The thickness of a film with (100) faces at which Ga3In2As5 (C2) attains a band gap of 0.65 eV, within 0.04 eV, is sought through calculations with PBEsol in VASP. The runs are restricted to 4.6, 9.2, 13.9 and 18.5 Å.

Initially, at 4.6 Å, the value is 0.00 eV.

Since the result at the extreme setting was already too low, the search continues on the one remaining side with 9.2 Å, which gives 0.67 eV. This meets the target within the tolerance and concludes the search.